The aim was to find which of 9 crystals that contain tungsten had a minimum direct gap of 4.00 eV, within 0.10 eV. The minimum direct gap was calculated with LDA in FLEUR, one candidate at a time. The crystal structures had been relaxed beforehand with r2SCAN. Each candidate was listed with its mean atomic mass, which was known beforehand.

| candidate | structure | mean atomic mass (u) |
|---|---|---|
| ZnWN2 | P6_3/mmc | 69.31 |
| BaWO4 | I4_1/a | 64.19 |
| CaWSe4 | I4_1/a | 89.97 |
| WTeO6 | R-3 | 50.93 |
| BaWSe4 | I4_1/a | 106.18 |
| BaWS4 | I4_1/a | 74.90 |
| CaWO4 | I4_1/a | 47.99 |
| WO3 | ReO3 type | 57.96 |
| MgWN2 | P6_3/mmc | 59.04 |

In earlier results for crystals that contain tungsten, those with a higher mean atomic mass had mostly shown a smaller minimum direct gap. The candidates were selected on this basis. The search started with CaWSe4, for which the result was 0.46 eV. The value lay below the target. CaWO4, with a lower mean atomic mass of 47.99 u, was calculated next and gave 4.00 eV. With this result, the crystal that had been sought was found after two runs.